Using VASP 6.6.1 with revPBE+D3(BJ), we search for the thickness of a film with (110) faces that brings the ionisation energy of AlP (zinc blende) to 5.648 eV within 0.004 eV. The underlying crystal structures were obtained by relaxation with PBE. Calculations are available only at 3.9, 7.8, 11.7 and 15.6 Å.

Starting at 11.7 Å gives 5.658 eV.

Too high, but the trend is not yet known. A second run at 3.9 Å yields 5.985 eV.

The step went the wrong way, so 15.6 Å, on the other side, follows. It gives 5.649 eV.

The result lies within tolerance, so the search stops after three runs.